Finding the strain along [1-100] under uniaxial stress that gives AlGa3O6 (R3) a target band gap

We look for the strain along [1-100] under uniaxial stress that brings the band gap of AlGa3O6 (R3) to 3.281 eV, with a tolerance of 0.010 eV. Each run uses PBEsol in Quantum ESPRESSO. Only the settings -2.4, -1.2, 0, +1.2 and +2.4 % are available for runs.

You start at 0 % and obtain 3.325 eV. Too high, and with only one point you cannot tell the direction. The next run, at +2.4 %, gives 3.176 eV. A straight line through the last two runs reaches the target at about +0.7 %. The nearest available setting is +1.2 %, which gives 3.252 eV. No setting reaches the target of 3.281 eV. The neighbouring settings 0 % and +1.2 % give results on either side of it, but neither lies within the tolerance. The closer one is +1.2 %, with 3.252 eV. A straight line between the two results crosses the target at about +0.7 %.